The question is which share of Cd replaced by Al brings the lattice parameter b of Zn2Cd4Te3Se3 (Cm) to 4.433 Å, within 0.004 Å. Calculations with PBE in GPAW answer it. Runs are possible only at 0, 8.33, 12.5 and 25 %.

The search starts at 0 %. The result is 4.402 Å. The first setting lay at the edge of the range. The resulting value was too low. The search could only continue in one direction. It continued with 12.5 %. The value there is 4.431 Å. The result lies within the tolerance. No further runs are needed.